Which of 10 films with (001) faces has an electron affinity of 3.54 eV, within 0.20 eV? We calculate the electron affinity one candidate at a time with r2SCAN in the unnamed plane-wave code. Before these calculations, the structures had been relaxed with PBE.

The candidates and their band gaps, known from earlier calculations, are listed below.

| candidate | crystal structure | film | band gap (eV) |
|---|---|---|---|
| MgGeO3(001) | C2/m | 5.7 Å | 2.26 |
| YTaO4(001) | P2_1 | 10.8 Å | 2.95 |
| KSbSe2(001) | P2/c | 18.8 Å | 1.43 |
| GaInO3(001) | C2/m | 11.9 Å | 0.90 |
| SrMgO2(001) | Pnma | 5.7 Å | 3.41 |
| Mg2ZnO3(001) | Immm | 9.1 Å | 1.89 |
| ZnSnO3(001) | C2/m | 22.9 Å | 2.01 |
| VO2(001) | rutile | 4.3 Å | 0.24 |
| CdAs(001) | Pbca | 8.2 Å | 0.93 |
| K2Au2GeSe4(001) | Fddd | 11.8 Å | 1.86 |

Since earlier results for films with (001) faces show a larger band gap mostly accompanying a smaller electron affinity, the search among them relied on this tendency.

The first calculation, for K2Au2GeSe4(001), yields 3.31 eV. This is too low, so a crystal with a smaller band gap comes next: KSbSe2(001), whose band gap is 1.43 eV. It gives 3.60 eV. That places it within the tolerance, and the search concludes after two runs.